Among 8 films that contain germanium, one with a surface energy of 0.800 J/m² (tolerance 0.040 J/m²) is sought. The surface energy is calculated candidate by candidate using PBE+D3 in CP2K. Previously calculated values of the mean nearest-neighbour distance are as follows for each candidate.

```
candidate       crystal structure    film  mean nearest-neighbour distance (Å)
Si2Ge3C(100)                 Imm2   7.2 Å                                 2.17
BaGeF6(11-20)                R-3m   7.5 Å                                 1.96
SiGeO4(010)                    Pc  10.2 Å                                 1.65
GeO2(001)                P4_12_12   5.4 Å                                 1.72
GeSnO4(010)                  Cmmm  13.3 Å                                 1.96
Ge5Pb(001)                   C2/m   9.8 Å                                 2.56
Ge2SnPb(11-20)               P3m1   8.9 Å                                 2.72
Ge3N4(0001)                P6_3/m   4.6 Å                                 1.81
```

Candidates are picked using a trend seen in earlier results for films that contain germanium, where a larger mean nearest-neighbour distance mostly goes with a lower surface energy.

Starting with GeSnO4(010), the result is 1.190 J/m². The value is above the target. The next candidate has a larger mean nearest-neighbour distance: Ge5Pb(001), at 2.56 Å, which gives 0.943 J/m². The result exceeds the target, so a crystal with a larger mean nearest-neighbour distance is needed. Ge2SnPb(11-20), with 2.72 Å, gives 0.617 J/m². The search ended without a match. Going by the results so far and the rule that guided the search, the wanted crystal should have a mean nearest-neighbour distance between 2.56 Å and 2.72 Å, but none of the untried candidates falls within that range. The closest result was that of Ge5Pb(001), at 0.943 J/m².